The aim was to find the biaxial strain in the (11-20) plane that brings the density of MnSe (NiAs type) to 6.199 g/cm³, within a tolerance of 0.010 g/cm³, on the basis of PBEsol calculations carried out in VASP 6.6.1. Runs can be carried out only at 0, +1.2, +2.4 and +3.6 %, with no intermediate settings.

The first run, at 0 %, gives 6.400 g/cm³.

So far the value is too high. It is known that stretching a crystal usually lowers its density, and the search therefore continues with +2.4 %, for which we obtain 6.201 g/cm³.

This agrees with the target of 6.199 g/cm³ within the tolerance, and the search therefore ends here.